Sheets that contain selenium screened for a prescribed electron affinity

The aim is to identify which of 13 sheets that contain selenium has an electron affinity of 4.972 eV within 0.050 eV. Candidates are calculated one after another with PBE+D3(BJ) in VASP.

The band gap of each candidate, known from earlier calculations, is listed below.

```
candidate                   form  band gap (eV)
LiHf2CuSe5              2 layers           0.34
Y2Se3                   2 layers           1.80
Ga3InSe2S2              2 layers           1.57
Hf2SeS3                 2 layers           0.77
ZrHfSe4                 3 layers           0.26
Zr3HfSe8                3 layers           0.25
BiSbTeSe2   parallel, Se over Te           0.56
Ga3SeS2             single layer           2.22
Zr2HfSe6                2 layers           0.30
Al2SeS                  2 layers           1.72
Sb2SeSI2                2 layers           1.44
Hf3TeSe5            single layer           0.32
GeSn3Se8                2 layers           0.28
```

For sheets that contain selenium, it is known from earlier results that a larger band gap is mostly accompanied by a smaller electron affinity. This trend is used to select the next candidate.

For Ga3InSe2S2, the first candidate, the calculated electron affinity is 4.119 eV.

The last result falls short of the target. A candidate with a smaller band gap is therefore calculated: LiHf2CuSe5 (0.34 eV), which yields 4.244 eV.

This result is below the target, so a crystal with a smaller band gap is taken next: Zr3HfSe8, whose band gap is 0.25 eV. It gives 5.236 eV.

A larger band gap is sought in the next candidate because the last result lies above the target. This leads to Hf3TeSe5, with 0.32 eV, which gives 4.904 eV.

A smaller band gap is sought in the next candidate because the last result lies below the target. This leads to ZrHfSe4, with 0.26 eV, which gives 5.188 eV.

The last result exceeds the target. A candidate with a larger band gap is therefore calculated: Zr2HfSe6 (0.30 eV), which yields 5.168 eV.

The search was ended at this stage. According to the guiding rule and the values computed so far, a band gap between 0.30 eV and 0.32 eV would be required. None of the untried candidates has a band gap in that range. The closest value, 4.904 eV, was obtained for Hf3TeSe5.